Suppose we want the mean nearest-neighbour distance of Ni3Cu3Sn2 (R-3m) to be 2.5652 Å, give or take 0.0020 Å. What pressure is needed? Calculations with MACE-MPA-0, using MACE, will tell us. Runs are possible at 0, 2.5, 5, 7.5 and 10 GPa, and at no other settings in between or beyond these.

At 7.5 GPa, the first run comes out at 2.5526 Å. So far the value is too low. Since pressure usually brings the atoms closer together, the next setting to try is 2.5 GPa, which gives 2.5760 Å. Using a linear estimate based on the last two runs, the target should lie at about 4.8 GPa. We try 5 GPa, the nearest available setting, which gives 2.5638 Å. That falls within the tolerance, and the search is complete.